The search concerned WSi2 (I4/mmm): at which biaxial strain in the (110) plane would its strain normal to the plane be 1.0 %, within 0.1 %? It was carried out with r2SCAN in VASP. No settings other than -3, -1.5, +1.5 and +3 % could be used for the runs.

The value obtained in the first run, at -1.5 %, was 0.5 %. Because a crystal that is stretched in a plane usually gets thinner across it, and the value up to this point was too low, -3 % was taken as the next setting. It yielded 1.0 %. This result met the target of 1.0 % within the tolerance, which ended the search after two runs.